This search looks for the pressure that brings the change in volume per atom of LiAuO (Fddd) to -10.959 %, within 0.600 %, using PBE in VASP 6.6.1. Runs are possible only at 5, 10, 15 and 20 GPa.

A first calculation at 5 GPa yields -6.157 %. The first run used an extreme setting and gave a value that is too high, so only settings on one side remain. Next is 10 GPa, which gives -10.811 %. The search ends with this run, as the result lies within the tolerance.